Picking one of the crystals that contain tin by its minimum direct gap

In this exercise we look among 12 crystals that contain tin for one with a minimum direct gap of 1.3 eV, within 0.2 eV. The minimum direct gap is calculated for one candidate at a time with HSE03 in VASP. The crystal structures used here had been relaxed beforehand with r2SCAN. Below you find the mean atomic mass of each candidate, taken as known before the search starts.

```
candidate,structure,mean atomic mass (u)
Ba2TiSnO6,P4mm,53.72
Sr2MgSn2O7,P-42_1m,45.75
Hf2SiSnO8,Cmm2,52.65
SnPb4TeS4,R3m,120.33
ZnSnSb2,I-42d,106.90
Sc2GeSnO7,Cm,35.75
K2SnI6,Fm-3m,106.48
PtSnO4,P2/m,62.96
ZrSnPb2O6,P4mm,72.03
Cs2SnI4BrCl,I4mm,111.94
PtSnS4,P2/m,73.67
Ti2SnPbO6,P4/mmm,51.76
```

The choice of candidates is guided by earlier results for crystals that contain tin, in which a higher mean atomic mass mostly comes with a smaller minimum direct gap.

The first candidate is Ti2SnPbO6, and the calculation gives 2.1 eV. Because the value is above the target, we look for a higher mean atomic mass and take PtSnO4 (62.96 u). Its result is 1.3 eV. This crystal is therefore the one we were looking for, and the search ends here.